### Finding the pressure at which Cs2Ge2I3Br3 (Pmmm) reaches a given band gap

At which pressure does Cs2Ge2I3Br3 (Pmmm) have a band gap of 0.458 eV, within 0.010 eV? The calculations below, done with PBE in GPAW 26.7.0, answer this. Runs are possible only at 0, 0.5, 1 and 1.5 GPa.

I started at 0 GPa, which gives 0.547 eV. With the first run at the limit of the range giving a value that was too high, every remaining setting lies on one side of it. Next in line was 1 GPa, which gave 0.370 eV. From a straight line through the last two points, the target falls at about 0.50 GPa. At 0.5 GPa, the nearest setting, the result is 0.456 eV. This lies within the tolerance of the target, which ends the search.